The question was which of these 10 crystals that contain oxygen reaches an effective electron mass of 0.274 mₑ, give or take 0.020 mₑ. I worked through them one by one with LDA in Quantum ESPRESSO. Here is the band gap for each candidate, taken from earlier calculations:

<table>
<tr><th>candidate</th><th>band gap (eV)</th></tr>
<tr><td>HfO2 (fluorite)</td><td>3.75</td></tr>
<tr><td>BaSrHf2O6 (Fm-3m)</td><td>3.66</td></tr>
<tr><td>YTaO4 (P2/c)</td><td>3.98</td></tr>
<tr><td>BaTiO3 (R3m)</td><td>2.13</td></tr>
<tr><td>Mg4ZnO5 (Immm)</td><td>3.51</td></tr>
<tr><td>Ba2GaInO4F2 (I4/mmm)</td><td>1.40</td></tr>
<tr><td>GaPO4 (P3_121)</td><td>4.72</td></tr>
<tr><td>La2ScGaO6 (P4/mmm)</td><td>2.85</td></tr>
<tr><td>La2AlGaO6 (C2/m)</td><td>3.89</td></tr>
<tr><td>AlInO3 (R3m)</td><td>2.40</td></tr>
</table>

From what we already know about crystals that contain oxygen, a larger effective electron mass usually comes with a larger band gap. That guided the next pick.

1. I started with YTaO4, whose effective electron mass came out at 1.596 mₑ.
2. The result exceeded the target, and a candidate with a smaller band gap was chosen, Ba2GaInO4F2 at 1.40 eV. This gave 0.267 mₑ.

So this one fits, and I did not need to look further.